The shear modulus of 13 crystals that contain arsenic is calculated one by one with PET-MAD-S 1.6 in UPET until one comes within 1.00 GPa of 36.88 GPa.

For each candidate, the volume per atom is already known from earlier calculations and is given below.

| candidate | volume per atom (Å³) |
|---|---|
| Cu2AuAsTe4 (P-42m) | 28.19 |
| Al5In2As7 (I-4m2) | 24.39 |
| CaCuAs (P-62m) | 18.89 |
| Al3GaSb2As2 (Cmm2) | 26.03 |
| In5SbAs3P (R3m) | 29.07 |
| AlGa2In3As3N3 (P3m1) | 18.92 |
| Sr2ZrAs4C (C2/m) | 21.73 |
| Zr2SbAs3S12 (Pm) | 28.74 |
| CsY2AsC (P4mm) | 34.83 |
| Cs2AgAsCl6 (Fm-3m) | 28.42 |
| In4SbAs2N (Pm) | 25.94 |
| GaAuAsP (R3m) | 21.97 |
| Al3Sb2As (Imm2) | 27.20 |

Since earlier results for crystals that contain arsenic show that those with a larger volume per atom mostly have a lower shear modulus, the volume per atom of each candidate offered a guide to where its shear modulus would lie.

The first candidate is Al3GaSb2As2, and its shear modulus comes out as 33.23 GPa.

This is too low, so a crystal with a smaller volume per atom is next: In4SbAs2N, whose volume per atom is 25.94 Å³. It gives 26.38 GPa.

Contrary to the rule of thumb, In4SbAs2N lies further from the target, which shows that the volume per atom alone does not decide the result. The search goes on. With the value too low, a candidate with a smaller volume per atom follows. Sr2ZrAs4C, whose volume per atom is 21.73 Å³, gives 28.47 GPa.

This is below the target, and CaCuAs is chosen next for its smaller volume per atom of 18.89 Å³. It yields 40.37 GPa.

The last two results, joined by a straight line, point to a volume per atom of about 19.72 Å³. Running AlGa2In3As3N3 (18.92 Å³), the nearest remaining, gives 37.36 GPa.

With this, the search has found the crystal it was looking for after five runs.